Finding the shear strain between [11-20] and [1-100] that gives TaC (WC type) a chosen mean nearest-neighbour distance

I want to find the shear strain between [11-20] and [1-100] at which TaC (WC type) has a mean nearest-neighbour distance of 2.2748 Å, within 0.0005 Å. For this I use PET-OMat-S in UPET 0.3.1. I can only run the calculation at 0, +1.12, +2.25 and +3.38 %, so I will restrict the search to these settings.

I begin at +3.38 %, which gives 2.2652 Å. Since the first run sat at the edge of the range and fell short, I can only move in one direction. I take +1.12 % and obtain 2.2699 Å.

Right direction, too small a step. Moving on to 0 %, I find 2.2751 Å. With 2.2751 Å at 0 %, I have reached 2.2748 Å within the tolerance, after three runs in total. An interpolation between the runs puts the exact value of 2.2748 Å at about +0.06 %.